Using VASP and PBEsol, a series of runs was performed on TaNb4C5 (C2/m) to locate the strain along [010] under uniaxial stress at which its uniaxial stress equals 6.33 GPa within 1.00 GPa. Calculations are available only at -3, -1.5, +1.5 and +3 %.

Starting at +3 %, the calculation returns 13.55 GPa. So far the value is too high. It is known that more stretching needs more tensile stress. The search therefore continues with +1.5 %, and the result is 6.94 GPa. As this lies within the tolerance around the target value, 6.33 GPa, the search stops here after two runs.